Finding the biaxial strain in the (0001) plane that gives AlGa5N6 (P3m1) a chosen mean nearest-neighbour distance

The question is at which biaxial strain in the (0001) plane the mean nearest-neighbour distance of AlGa5N6 (P3m1) reaches 1.921 Å, within 0.002 Å. Calculations with MACE-MPA-0 in MACE answer it. The available runs are limited to -2.4, -1.2, 0, +1.2 and +2.4 %.

Starting at +1.2 %, the value is 1.961 Å. The result so far is too high. Since stretching a crystal usually moves its atoms apart, the next setting is -1.2 %. It gives 1.934 Å.

A straight line through the last two runs reaches the target at about -2.4 %. The nearest setting available is -2.4 %. It gives 1.921 Å. This result, 1.921 Å at -2.4 %, meets the target of 1.921 Å. The search needed three runs.